We searched 12 crystals of space group R3m for a maximum zone-centre phonon frequency without LO shift of 324.16 cm⁻¹ within 20.00 cm⁻¹, calculating one candidate at a time with PET-OMAD-S in UPET. The table lists the bulk modulus of each candidate, taken from earlier calculations.

```
candidate   bulk modulus (GPa)
Ti4SeS7                     49
HfNbSiC                    168
BaSrIN                      39
Si3Pb2C5                   156
Al3Ga2AsP4                  78
TiNbN2                     216
Al3InSb4                    49
Al2In3As4N                  66
GaIn3Sb4                    42
Ge4TeSe3                    38
Mg6HgTe7                    40
MgCdTe2                     38
```

Among crystals of space group R3m, a higher bulk modulus has mostly gone with a higher maximum zone-centre phonon frequency without LO shift in earlier results. The choice follows this.

1. For TiNbN2, the first candidate, the result is 558.33 cm⁻¹.
2. Since the value is too high, we pick Si3Pb2C5 with its lower bulk modulus (156 GPa) and obtain 850.64 cm⁻¹.
3. Si3Pb2C5 took the value further from the target despite its bulk modulus, so the rule of thumb has limits here. We continue. Since the value is too high, we pick Ge4TeSe3 with its lower bulk modulus (38 GPa) and obtain 155.72 cm⁻¹.
4. By a straight line through the last two results, the target lies at a bulk modulus of about 67 GPa. The closest remaining crystal, Al2In3As4N (66 GPa), gives 503.89 cm⁻¹.
5. Above the target, hence BaSrIN next, whose bulk modulus of 39 GPa is lower. Result: 325.40 cm⁻¹.

The target, 324.16 cm⁻¹, is met within tolerance, so the search ends with this crystal after five runs.